## Search over pressure for a target volume per atom of Al3Pt2 (P-3m1)

The question is which pressure brings the volume per atom of Al3Pt2 (P-3m1) to 14.459 Å³ within 0.060 Å³. It is answered by runs with LDA in SIESTA. Results can be obtained at 0, 4, 8, 12 and 16 GPa only.

A first calculation at 0 GPa yields 15.695 Å³. So far the value is too high. It is known that pressure lowers the volume per atom. This points to 8 GPa as the next setting. The result is 15.027 Å³.

By a straight line through the last two results, the target lies at about 14.8 GPa. The nearest setting available is 16 GPa. There the result is 14.482 Å³. This lies within the tolerance. The search ends after three runs.